### Screening of crystals that contain manganese for a given maximum atomic spin moment

The aim was to find which of 12 crystals that contain manganese has a maximum atomic spin moment of 3.213 μB, within 0.050 μB. Candidates were calculated one after another using PBEsol+SOC in VASP. The geometries come from an earlier relaxation with r2SCAN. Previous calculations give the density of states near the Fermi level of all candidates. They are summarised in the table that follows.

\begin{tabular}{lr}
\hline
candidate & DOS within 0.2 eV of the Fermi level (states/eV per atom) \\
\hline
MnCo5Pt2 (I4/mmm) & 1.239 \\
MnRu (Imma) & 1.042 \\
MnCuAgSnSe4 (I-4) & 0.112 \\
MnCo5Ni2 (I4/mmm) & 1.198 \\
Mn2GaAgTe4 (I-42m) & 0.122 \\
Mn3Ge (Cu3Au type) & 1.183 \\
MnCo2Ge (Heusler) & 0.316 \\
MnPdO2 (R-3m) & 0.596 \\
MnCo5Pd2 (I4/mmm) & 1.065 \\
MnFe7 (Fm-3m) & 1.260 \\
MnRhSb (half-Heusler) & 0.666 \\
Sr2MnO3 (Immm) & 0.178 \\
\hline
\end{tabular}

For crystals that contain manganese, earlier results indicate that the maximum atomic spin moment is mostly smaller where the density of states near the Fermi level is higher. The choice of candidates follows this trend.

The first calculation, for Mn2GaAgTe4, gave 4.238 μB. The value was too high. The next candidate, MnCo5Pd2, has a higher density of states near the Fermi level of 1.065 states/eV per atom, and it gave 3.263 μB. It is therefore the crystal that was looked for. The search required two runs.